# Worked example: the pressure at which Nb3Sb2 (R-3m) reaches a given mean nearest-neighbour distance

We wish to know the pressure at which the mean nearest-neighbour distance of Nb3Sb2 (R-3m) comes to 2.848 Å, give or take 0.001 Å. Calculations with PBEsol, carried out in VASP 6.6.1, will settle the question. It should be borne in mind that the computations are limited to 0, 1, 2 and 4 GPa.

The opening run is made at 0 GPa, and it returns 2.852 Å.

As the current value is too high and pressure usually brings the atoms closer together, the search moves to 2 GPa. This gives 2.844 Å.

Drawing a straight line through the two most recent results, we expect the target near 1.0 GPa. We therefore run at 1 GPa, the closest setting to hand, and obtain 2.848 Å.

The value is now close enough to 2.848 Å, and no further runs are needed.